This search looks for the share of Pt replaced by Pd that gives PtGe (Pnma) a density of 12.14 g/cm³, allowing 0.20 g/cm³. All runs are done in VASP with PBE. The available settings are restricted to 0, 25, 50, 75 and 100 %.

The search starts at 75 %, which gives 10.00 g/cm³.

Too low. A second run at 25 % is needed to see which way the value moves. It gives 12.10 g/cm³.

The value is within the tolerance. The search ends.